### Finding the biaxial strain in the (010) plane at which Fe3Co2Ni (Cmmm) reaches a given density

Fe3Co2Ni (Cmmm): which biaxial strain in the (010) plane gives a density of 8.224 g/cm³, to within 0.010 g/cm³? Calculations with PBE in VASP should answer this. We are restricted to -0.75, 0, +0.75 and +1.5 %. Any other setting cannot be run.

The first calculation, at 0 %, comes out at 8.295 g/cm³. The result is too high, and stretching a crystal usually lowers its density. Moved to +1.5 % accordingly, which gives 8.164 g/cm³.

The last two runs, joined by a straight line, meet the target at roughly +0.81 %. Using +0.75 %, the nearest available, gives 8.229 g/cm³. That meets the target of 8.224 g/cm³ within tolerance. No further runs needed.